At which biaxial strain in its plane does the electron affinity of Sb2Te2Se (single layer) reach 4.4 eV, within 0.1 eV? Calculations with HSE06@PBE in GPAW answer this. Before these calculations, PBEsol relaxes the crystal structures. Each candidate setting must come from this list: 0, +1, +2 and +4 %.

We start at 0 % and obtain 3.9 eV. The search starts at an extreme setting, and the value there is too low. That leaves only one direction to go. Setting +1 % comes next and yields 4.0 eV.

Drawing a straight line through the two latest points puts the target near +5.0 %. At +4 %, the nearest setting we can use, the value is 4.3 eV. That meets the target of 4.4 eV within the tolerance, so no further runs are needed.

Every run mentioned so far appears in the table below, listed in the order it took place.

| strain (%) | electron affinity (eV) |
|---|---|
| 0 | 3.9 |
| 1 | 4.0 |
| 4 | 4.3 |